Here the question is which of 13 point defects in crystals that contain tellurium has a maximum gap near the Fermi level of 0.975 eV, within 0.030 eV. To answer it, I calculate the maximum gap near the Fermi level with PBEsol in the unnamed code, one crystal at a time.

Earlier calculations give the distance to the site's neighbours of each candidate, listed in the table below.

| candidate | crystal structure | defect | mean distance to neighbours (Å) |
|---|---|---|---|
| BaYAgTe3 | Cmcm | Sb-doped, cell of 36 atoms | 2.953 |
| Zn2TeSe | P-4m2 | Cl-doped, cell of 32 atoms | 2.628 |
| Ge3TeSeS | P3m1 | Bi-doped, cell of 24 atoms | 2.770 |
| CdTe | wurtzite | Zn-doped, cell of 36 atoms | 2.655 |
| Sn3TeSe8 | – | I-doped, sheet, cell of 36 atoms | 3.110 |
| ZnTe | zinc blende | 3.7% Cl | 2.638 |
| Ga2Ag2TeS3 | C2 | P-doped, cell of 32 atoms | 2.356 |
| InGeTe3 | – | 4.17% P, sheet | 2.294 |
| MgHgTe2 | I-42d | 25% Ag | 2.722 |
| GeSn4Te5 | I4 | Pb-doped, cell of 40 atoms | 3.159 |
| AlAgTe2 | I-42d | S-doped, cell of 32 atoms | 2.428 |
| Al2CuAgTe4 | I-4 | Bi-doped, cell of 32 atoms | 2.702 |
| BaTe | CsCl type | Br-doped, cell of 32 atoms | 3.654 |

For point defects in crystals that contain tellurium, earlier results suggest that the maximum gap near the Fermi level is mostly smaller where the distance to the site's neighbours is larger. I let this guide the search. The first candidate is S-doped AlAgTe2. Its maximum gap near the Fermi level comes out as 1.086 eV. That is too high, so I turn to a crystal with a larger distance to the site's neighbours: ZnTe with 3.7% Cl, whose distance to the site's neighbours is 2.638 Å. It gives 0.958 eV. This crystal meets the requirement, so no further candidates need to be checked.